At which pressure does the density of SnSb (P6/mmm) come to 7.06 g/cm³, within 0.04 g/cm³? This is determined by calculations with PET-OMat-S in UPET. The available settings are limited to 0, 1.5, 3 and 6 GPa, and no runs are possible in between.

Starting at 0 GPa, the result is 6.91 g/cm³. The result so far is too low, and pressure raises the density. On that basis the search continues with 3 GPa, which returns 7.24 g/cm³.

Fitting a straight line to the last two results puts the target near 1.4 GPa. A run at 1.5 GPa, the nearest available setting, yields 7.07 g/cm³. This agrees with the target within tolerance, which ends the search.